We look for the strain along [010] under uniaxial stress that brings the uniaxial stress of Ga4AsP3 (Cm) to 1.688 GPa, within 0.300 GPa, using PET-OMAD-S calculations in UPET 0.3.1. We can compute the crystal only at -3, -1.5, +1.5 and +3 %.

A first calculation at -3 % yields -3.663 GPa. The current value is too low. It is known that more stretching needs more tensile stress, so the search shifts to +1.5 % and finds 1.653 GPa. This result lies close enough to the target of 1.688 GPa, and the search ends after two runs.